## Dependence of the volume per atom of MoTe2 (P6_3/mmc) on biaxial strain in the (0001) plane

Question: at which biaxial strain in the (0001) plane does the volume per atom of MoTe2 (P6_3/mmc) reach 25.880 Å³, within 0.100 Å³? The answer is obtained from rev-vdW-DF2 calculations in VASP. Calculations are available only at -3, -1.5, 0, +1.5 and +3 %.

Starting at -3 %, the value obtained is 24.237 Å³. It is known that stretching a crystal usually gives it more volume. As the value so far is too low, the search continued with -1.5 %. The result was 24.793 Å³. The straight line through the previous two results meets the target at roughly +1.4 %, so the next run is at +1.5 %, the closest setting available. It gives 25.913 Å³. The deviation from the target 25.880 Å³ is within the tolerance, so the search stops here.